Search among crystals that contain arsenic for a given volume per atom

The task is to find, among 8 crystals that contain arsenic, one whose volume per atom is 11.3 Å³ within 0.5 Å³. Calculations use PBE in the unnamed plane-wave code, one crystal at a time. The mean atomic mass of each candidate is already known:

```
candidate	structure	mean atomic mass (u)
Lu3Pb3As2	P6/mmm	162.0
BAs3	Cu3Au type	58.9
B3As	Cm	26.8
Ga2BAs3	P6/mmm	62.5
MoAs3	Cu3Au type	80.2
GaSnAs	P-6m2	87.8
GeAs5	P4/mmm	74.5
Zn3AsN	Pm-3m	57.0
```

Earlier results show a pattern for crystals that contain arsenic. Those with a higher mean atomic mass mostly also have a larger volume per atom, which guides the next pick.

The first candidate is GaSnAs. Its volume per atom comes out at 23.7 Å³. Too high. Next comes B3As, with a lower mean atomic mass of 26.8 u, giving 11.5 Å³. That matches the target of 11.3 Å³, so this is the crystal sought. The search ends after two runs.